# Finding a crystal with a chosen band gap among crystals that contain hydrogen

The goal is to find which of 10 crystals that contain hydrogen has a band gap of 4.33 eV, within 0.10 eV. The band gap is calculated with SCAN in GPAW, one candidate at a time. The structures used here come from an earlier relaxation with PBE.

The mean atomic mass is already known for every candidate. It is listed in the table below.

```
candidate          mean atomic mass (u)
RbH (rock salt)                   43.24
RbNaH2 (P4/mmm)                   27.62
NaHO (Cmcm)                       13.33
CsRbH2 (R-3m)                     55.10
NaH (rock salt)                   12.00
Zr4H7O (P-43m)                    32.33
Zr2Hf2H7O (Cmm2)                  46.87
ZrHf2Ti3H6 (Pm)                   49.82
NaZr2CoH11 (C2/m)                 18.36
Hf4H7O (P-43m)                    61.42
```

Earlier results for crystals that contain hydrogen show a trend. Those with a higher mean atomic mass mostly have a smaller band gap. We use this to guide the choice.

The search begins with Hf4H7O. Its band gap is 0.00 eV.

This is too low. The next choice is NaZr2CoH11, which has a lower mean atomic mass of 18.36 u. Its result is 0.00 eV.

The result falls short of the target. The next crystal needs a lower mean atomic mass. NaH fits this with 12.00 u. Its result is 4.31 eV.

The result lies within the tolerance. This crystal is the answer, found after three runs.